**Locating the share of Ge replaced by Si at which Ge3SnO8 (C2/m) attains a given lattice parameter c**

Using VASP with r2SCAN, we determine the share of Ge replaced by Si at which the lattice parameter c of Ge3SnO8 (C2/m) comes to 4.4666 Å, allowing a tolerance of 0.0080 Å. Runs are limited to 0, 33.3, 66.7 and 100 %, and no intermediate settings are available.

We begin at 100 %, which gives 4.3467 Å.

A value that is too low at the outermost setting leaves only one direction for the search. The next run therefore used 33.3 %, and the value obtained was 4.4613 Å. The deviation from the target is now within the tolerance. In all, two runs were made.